To find the pressure at which the lattice parameter b of BaSrTiSnO6 (Pmmm) comes to 5.70 Å (within 0.01 Å), I ran PET-OMat-S+D3(BJ) calculations in UPET. Keep in mind that calculations could only be done for 0, 2.5, 5 and 7.5 GPa.

A first run at 5 GPa yields 5.65 Å. The value so far is too low. Since pressure usually shortens the lattice parameters, the next setting to try is 2.5 GPa, which gave 5.67 Å.

Linearly, the last two runs point to about −1.3 GPa. I used 0 GPa, the nearest setting, and got 5.70 Å. That is within tolerance of the target, so the search stops here.

All runs in one place, in the order they were done:

| pressure (GPa) | b (Å) |
|---|---|
| 5 | 5.65 |
| 2.5 | 5.67 |
| 0 | 5.70 |